Search of crystals that contain tantalum for a wanted density of states near the Fermi level

Calculations with r2SCAN in VASP were used to find, among 12 crystals that contain tantalum, one whose density of states near the Fermi level is 0.406 states/eV per atom, within 0.020 states/eV per atom. One candidate was calculated at a time.

The volume per atom of each candidate is known from earlier calculations and is listed below.

| candidate | structure | volume per atom (Å³) |
|---|---|---|
| Ta3Al5 | Pmmm | 16.10 |
| TaWGe2 | P4/mmm | 17.34 |
| TaReWP3 | Cm | 14.70 |
| TiTa2Nb2N5 | P-6m2 | 10.64 |
| TiTa2MoSi4 | Pmm2 | 15.34 |
| HfTaSiO6 | Imm2 | 9.66 |
| ZrTaC2 | P4/mmm | 12.00 |
| HfTaN | P31m | 14.13 |
| TaNbGa6 | P4/mmm | 15.60 |
| Ta2CN | C2/m | 10.96 |
| ZrTa2C3 | P-3m1 | 11.71 |
| TaGe2Sb | R3m | 20.76 |

The candidates were chosen with the help of earlier results for crystals that contain tantalum, in which a larger volume per atom mostly goes together with a higher density of states near the Fermi level.

The search was started with TaReWP3, which gave 0.375 states/eV per atom. Too low, so the search moved to a larger volume per atom, choosing TiTa2MoSi4 at 15.34 Å³. It gave 0.405 states/eV per atom. With this value the target of 0.406 states/eV per atom is reached within the tolerance, and this crystal was taken as the answer after two runs.